Target: a mean nearest-neighbour distance of 2.5477 Å for Mg3P2 (Pn-3m), within 0.0050 Å. Setting: thickness of a film with (111) faces. Method: PET-MAD-S 1.6 in UPET. Calculations are available only at 3.5, 7, 10.4 and 13.9 Å.

Run one uses 3.5 Å and gives 2.4227 Å. The search began at an end of the available settings. That result falls short of the target. The next candidate is 10.4 Å, on the only side left. It yields 2.5349 Å. This moves toward the target but falls short. At 13.9 Å, further on, the result is 2.5471 Å. The result lies within the tolerance. The search ends after three runs.